## Which strain along [11-20] under uniaxial stress brings InMo3Se3 (P6_3/m) to the set uniaxial stress

The question is at which strain along [11-20] under uniaxial stress the uniaxial stress of InMo3Se3 (P6_3/m) comes to -0.401 GPa, within 0.070 GPa. It is settled by PBE calculations run in VASP. Calculations are available at -3, -1.5, +1.5 and +3 % and at no other settings.

First run at +1.5 % gives 0.302 GPa. Current result too high, and more stretching needs more tensile stress, so the search moves to -1.5 %. Result: -0.379 GPa. This is within the tolerance, so the search ends.